From 9 crystals with the zinc-blende structure, a crystal is to be identified whose band gap is 0.43 eV, within 0.10 eV. The band gap is obtained one candidate at a time from rSCAN calculations in VASP. The crystal structures had been relaxed with r2SCAN before these calculations. The table below lists the mean atomic mass of each candidate, which is already known.

| candidate | mean atomic mass (u) |
|---|---|
| GeC | 42.32 |
| GaSb | 95.74 |
| GaAs | 72.32 |
| NbSi | 60.50 |
| MgSe | 51.64 |
| InSb | 118.29 |
| SiC | 20.05 |
| BeSe | 43.99 |
| GaN | 41.87 |

The choice is guided by earlier results for crystals with the zinc-blende structure: where the mean atomic mass is higher, the band gap mostly takes a smaller value. Starting with GeC, the calculated band gap is 1.93 eV. The value is too high. Taking GaAs next, whose mean atomic mass is 72.32 u and thus higher, gives 0.91 eV. A straight line through the last two results puts the target at a mean atomic mass of about 86.44 u. Of the crystals left, GaSb comes nearest, with 95.74 u. It gives 0.37 eV. This crystal is therefore the one sought, and the search ends.